The aim was to find the thickness of a film with (10-10) faces at which GaAs (wurtzite) attained an ionisation energy of 4.902 eV within 0.007 eV. Calculations were performed with PBEsol in GPAW 26.7.0. Prior to these calculations, the structures were relaxed with PBE. Only the settings 7, 10.5, 14 and 17.5 Å were available for the calculations.

At 10.5 Å, the initial run resulted in 4.966 eV.

As the value lay above the target and its dependence on the setting was not yet known, a second point at 7 Å was calculated. It gave 5.045 eV.

The last step went in the wrong direction, so the next run was made on the other side, at 17.5 Å. It gave 4.903 eV.

With this value within the tolerance, the search ended.